The aim is to find the pressure at which Si3GeO8 (C2/m) has a density of 4.611 g/cm³, within 0.005 g/cm³. Each run is a rigid-ion Morse calculation in LAMMPS 22 Jul 2025. The available settings are 0, 2, 4 and 6 GPa, and no others can be run.

Starting at 0 GPa, the calculation gives 4.578 g/cm³.
The current result is too low, and pressure raises the density. The search therefore continues with 4 GPa, which gives 4.640 g/cm³.
By a linear estimate from the last two runs, the target lies at about 2.1 GPa. The next run uses the nearest setting, 2 GPa, and gives 4.610 g/cm³.
That lies within the tolerance around the target of 4.611 g/cm³. The search stops here.